The task is to find the strain along [001] under uniaxial stress at which TiW (Cmmm) has a volume per atom of 16.415 Å³, within 0.010 Å³. The calculations use PBE in VASP. Runs are possible only at 0, +1.2, +2.4 and +3.6 %.

The search starts at +1.2 %. The result is 16.244 Å³. So far the value is too low. It is known that stretching a crystal usually gives it more volume. This points to +3.6 % as the next setting. The result is 16.410 Å³. This matches the target of 16.415 Å³ within the tolerance. The search stops here.